Which of 14 crystals that contain calcium has a band gap of 4.219 eV, within 0.100 eV? The band gap is calculated with PBEsol+D3(BJ) in VASP 6.6.1, one candidate at a time. These calculations start from structures already relaxed with r2SCAN. The following table gives the mean atomic mass, known in advance, for all candidates:

| candidate | structure | mean atomic mass (u) |
|---|---|---|
| CaSb2O6 | P-31m | 42.18 |
| Ca2Pb | Pnma | 95.79 |
| BaCaSn2O6 | P4/mmm | 51.08 |
| Ca3Ag3SbAs2 | P-62m | 79.49 |
| Ca2Cu | Pnma | 47.90 |
| SrCa2As2 | P-3m1 | 63.52 |
| Ca2SiO4 | I4/mmm | 24.61 |
| CaCd2P2 | P-3m1 | 65.37 |
| CaLaAlO4 | I4mm | 38.57 |
| CaZn3O4 | Amm2 | 37.53 |
| CaMgCdO3 | C2/m | 37.46 |
| Ca2In | Pnma | 64.99 |
| CaBe2As2 | P-3m1 | 41.59 |
| CaMg2ZnCd2O6 | Cm | 39.57 |

Earlier work on crystals that contain calcium links mean atomic mass to band gap. A higher mean atomic mass mostly comes with a smaller band gap. The choice of candidates follows this.

1. The first candidate is SrCa2As2. Its band gap comes out at 1.488 eV.
2. Below target. We move to a lower mean atomic mass and calculate Ca2SiO4, at 24.61 u. This gives 4.243 eV.

Its result lies within the tolerance of the target value, 4.219 eV. This crystal is the one sought.